A chosen formation energy sought among crystals that contain aluminium

The question was which of 12 crystals that contain aluminium has a formation energy of -2.6116 eV/atom, within 0.0700 eV/atom. The formation energy was calculated with PBE in CP2K 2026.2, for one candidate at a time. Listed below is the mean nearest-neighbour distance of each candidate, taken from earlier calculations.

```
candidate                  mean nearest-neighbour distance (Å)
ZnAl6Pd (Pmmm)                                           2.745
Na2AlCoO4 (C2/m)                                         2.041
NaAlGe (P4/nmm)                                          2.816
Ti3AlC2 (P6_3/mmc)                                       2.237
LiAlS2 (Pmmm)                                            2.385
TiAlWC (R3m)                                             2.279
AlBiO3 (cubic perovskite)                                2.059
AlCu (CsCl type)                                         2.598
Al4GeO8 (C2/m)                                           1.814
YAlIn2N4 (P3m1)                                          2.091
Al2Au2TeSe3 (C2)                                         2.492
Al3Sb2P (I-4m2)                                          2.565
```

Among crystals that contain aluminium, earlier results indicate that the formation energy is mostly higher where the mean nearest-neighbour distance is larger. This served as a guide in the search.

A value of -0.1506 eV/atom was obtained for AlCu, the first candidate. The result exceeded the target, and Al4GeO8, whose mean nearest-neighbour distance was 1.814 Å, was chosen for its smaller mean nearest-neighbour distance. It gave -2.6364 eV/atom. The tolerance is met, so this is the crystal that was being looked for.